### The lattice parameter c of Al6CuIr (P-6m2) as a function of pressure

We searched for the pressure that brought the lattice parameter c of Al6CuIr (P-6m2) to 7.4799 Å, to within 0.0070 Å, using r2SCAN calculations in VASP. Only a fixed set of settings was available for the simulations: 0, 2.5, 5 and 7.5 GPa.

The first run, at 0 GPa, gave 7.6160 Å. With the current value too high, the search drew on a basic fact: pressure usually shortens the lattice parameters. Following it, the next run was made at 2.5 GPa and gave 7.5671 Å. A straight line through the last two runs reached the target at about 7.0 GPa. The nearest available setting was 7.5 GPa, which gave 7.4806 Å. With that, the target of 7.4799 Å was met, and the search stopped.

The table that follows records all the runs in the order they took place.

| pressure (GPa) | c (Å) |
|---|---|
| 0 | 7.6160 |
| 2.5 | 7.5671 |
| 7.5 | 7.4806 |